Among 10 crystals that contain indium, one with a minimum direct gap of 1.165 eV, within 0.100 eV, is sought. Calculations use r2SCANh in VASP 6.6.1, for one candidate at a time. Before these calculations, the structures were relaxed with a different method, PBE. The known mean atomic mass of the candidates is as follows.

```
candidate,mean atomic mass (u)
InSb (wurtzite),118.29
In2Se3 (Imm2),93.31
AlIn3SbP3 (Amm2),73.27
In2Te3 (Imm2),122.49
In2S3 (Imm2),65.16
ScInN2 (R-3m),46.95
GaIn3N4 (P-43m),58.78
LuInO3 (R32),67.56
Y2ScInN4 (Pmmm),49.20
GaInO3 (P6_3/mmc),46.51
```

In earlier results for crystals that contain indium, the mean atomic mass and the minimum direct gap mostly move in opposite directions. A higher mean atomic mass thus points to a smaller minimum direct gap. This guides the choice.

The first candidate is LuInO3. Its minimum direct gap comes out at 3.786 eV. The value exceeds the target. A higher mean atomic mass is called for. In2Te3 has 122.49 u and gives 1.013 eV. By a straight line through the last two results, the target needs a mean atomic mass of about 119.48 u. We pick InSb, whose mean atomic mass of 118.29 u is closest. It gives 0.164 eV. InSb does not follow the rule of thumb. Its result is further from the target. Other factors besides the mean atomic mass must matter. We go on. Since the result is too low, In2Se3 comes next. Its mean atomic mass of 93.31 u is lower. The calculation gives 1.220 eV. This is the crystal that was sought.